# Pressure as a means of setting the lattice parameter a of NiIrRu2 (P2/m)

Using Quantum ESPRESSO with PBEsol, we determine the pressure at which the lattice parameter a of NiIrRu2 (P2/m) comes to 4.431 Å, allowing a tolerance of 0.004 Å. Runs are limited to 0, 5, 10 and 20 GPa, and no intermediate settings are available.

A first calculation is made at 0 GPa and gives 4.515 Å. Physically, pressure usually shortens the lattice parameters. As the value so far is too high, the next run was made with 5 GPa, which yields 4.491 Å.

A linear estimate from the last two results places the target near 17.5 GPa. We therefore run at 20 GPa, the closest available setting, and obtain 4.431 Å. This agrees with the target of 4.431 Å within the tolerance, and the search ends after three runs.